# Tuning the minimum direct gap of Cd2Sb2O7 (Fd-3m) by biaxial strain in the (001) plane

For Cd2Sb2O7 (Fd-3m) I looked for the biaxial strain in the (001) plane that gives a minimum direct gap of 2.121 eV, accepting a deviation of up to 0.010 eV. The calculations were done with HSE06@PBE in GPAW 26.7.0. The crystal structures were relaxed beforehand with PBE. Runs are available only at -3, -2, -1 and 0 %.

The first run, at 0 %, gives 1.972 eV. I began at one end of the available settings. The value was too low, so the only settings left to try were on one side, and I continued with -1 %. It gave 2.053 eV.

The straight line through the last two results meets the target at about -1.8 %. At -2 %, the closest setting, the result is 2.127 eV. This is close enough to the target of 2.121 eV, and the search ends after three runs.